# A target minimum optical phonon frequency among crystals that contain gallium

The search covers 10 crystals that contain gallium and looks for a minimum optical phonon frequency of 68 cm⁻¹, allowing 4 cm⁻¹. Candidates are calculated singly with MACE-MPA-0+D3(BJ), using MACE. Already known for every candidate, the mean atomic mass is given in the following table.

| candidate | mean atomic mass (u) |
|---|---|
| Al3GaIn2N6 (P31m) | 38.7 |
| Y2GaInO6 (R3) | 45.8 |
| Ga3In5Te8 (P3m1) | 112.8 |
| LiGaS2 (Pmn2_1) | 35.2 |
| Al2GaInN4 (P-42m) | 36.8 |
| AlGaCu2O4 (R-3m) | 36.0 |
| Ga2SeS (R3m) | 62.6 |
| GaTlCu2S4 (I-4) | 66.2 |
| GaAlSb2 (Pmn2_1) | 85.1 |
| GaSbI3Cl3 (P3) | 84.8 |

The choice is guided by earlier results for crystals that contain gallium, where the minimum optical phonon frequency is mostly lower when the mean atomic mass is higher. For LiGaS2, the first crystal calculated, the minimum optical phonon frequency is 76 cm⁻¹. With the last result too high, Al3GaIn2N6 is chosen next for its higher mean atomic mass of 38.7 u. Its calculation gives 134 cm⁻¹. For Al3GaIn2N6 the value moved away from the target, which the rule of thumb did not predict. The mean atomic mass therefore does not decide the outcome alone, and the search continues. Since the result lies above the target, a crystal with a higher mean atomic mass is taken next: GaSbI3Cl3, at 84.8 u, which gives 40 cm⁻¹. Following a straight line through the previous two results, the target should lie at a mean atomic mass near 71.1 u. Of the crystals not yet calculated, GaTlCu2S4 (66.2 u) is closest, giving 66 cm⁻¹. Since the result lies within the tolerance around the target of 68 cm⁻¹, this crystal is the one sought, and the search is complete.